# Volume per atom as a control on the pressure of AlN (CsCl type)

We ask at which volume per atom the pressure of AlN (CsCl type) reaches 7.0 GPa, within 2.0 GPa, and answer with PBE calculations in the unnamed plane-wave code. We restrict the search to 8.154, 8.421, 8.641, 8.932 and 9.457 Å³, since these are the only settings at which a run is possible.

At 8.421 Å³, our first run yields 12.4 GPa. The value so far is too high. Since a smaller volume means a higher pressure, we move to 8.641 Å³, which gives 6.4 GPa. That value lies close enough to the target, 7.0 GPa, and we stop after two runs.